### On the biaxial strain in the (010) plane required for a given density in Ba2TaBiO6 (C2/m)

At which biaxial strain in the (010) plane does the density of Ba2TaBiO6 (C2/m) reach 7.911 g/cm³, within 0.030 g/cm³? This was determined by HSE06 calculations in VASP. Runs can be carried out at -3, -1.5, 0, +1.5 and +3 % and at no other settings.

The value obtained at 0 %, the starting point, is 8.055 g/cm³. The result up to this point is too high. Given that stretching a crystal usually lowers its density, the setting +3 % is taken next, and it gives 7.779 g/cm³. A straight line through the last two runs reaches the target at about +1.6 %. The nearest available setting, +1.5 %, gives 7.916 g/cm³. The result is within the tolerance, so no further runs are needed. The search required three runs in total.